**The biaxial strain in the (100) plane at which LaBi3O8 (Cm) reaches a target minimum direct gap**

For LaBi3O8 (Cm), we search for the biaxial strain in the (100) plane that gives a minimum direct gap of 2.06 eV within 0.01 eV. The calculations use HSE06@PBE in GPAW. The calculations start from crystal structures relaxed with r2SCAN. Only the settings 0, +1.5, +3 and +4.5 % are open to calculation.

At 0 %, the first run yields 2.30 eV.
A first result above the target at the outermost setting leaves only one direction open. The search therefore turns to +3 % and finds 2.14 eV.
Drawing a straight line through the last two results, we expect the target at about +4.5 %. The nearest setting, +4.5 %, yields 2.07 eV.
This is close enough to the target of 2.06 eV, which ends the search after three runs.

For reference, the table below collects every run from the preceding paragraphs in chronological order.

| strain (%) | minimum direct gap (eV) |
|---|---|
| 0 | 2.30 |
| 3 | 2.14 |
| 4.5 | 2.07 |